The strain along [110] under uniaxial stress is varied until the minimum direct gap of Zr2SiGeO8 (I-4) lies within 0.01 eV of 3.86 eV. The minimum direct gap is obtained with PW91 in SIESTA. Only the settings -2.4, -1.2, 0, +1.2 and +2.4 % are available for calculation.

A first calculation at -2.4 % gives 4.00 eV. A value that is too high at the end of the range leaves only one direction open. This was the case for the first run. The next run used -1.2 %. The calculation gave 3.98 eV. A larger step in the same direction is needed. The run at +1.2 % gives 3.86 eV. This is within the tolerance. The search is complete.